The question is which biaxial strain in the (100) plane brings the in-plane stress of Si3Ge (P-4m2) to −7.1 GPa, with a tolerance of 0.6 GPa. It is answered with r2SCAN calculations in VASP 6.6.1. Results can be obtained for -3, -1.5, +1.5 and +3 %, and for no setting in between or beyond.

The initial run is at −1.5 %. It gives −3.3 GPa. The last result is too high. Given that more stretching needs more tensile stress, the search moves to −3 %. This setting yields −6.7 GPa. The value falls inside the tolerance, which ends the search.